Calculations with PBEsol in SIESTA 5.4.2 are used to find at which biaxial strain in the (001) plane the density of K2NaGaAs2 (Ibam) comes to 3.38 g/cm³, within 0.01 g/cm³. Only the settings -3, -2, -1 and 0 % can be used.

A first calculation at -3 % yields 3.42 g/cm³.
The current result is too high. It is known that stretching a crystal usually lowers its density. This points to -1 %, which gives 3.32 g/cm³.
A straight line through the last two runs reaches the target at about -2.2 %. The nearest available setting is -2 %. It gives 3.37 g/cm³.
This is within the tolerance, so the search ends.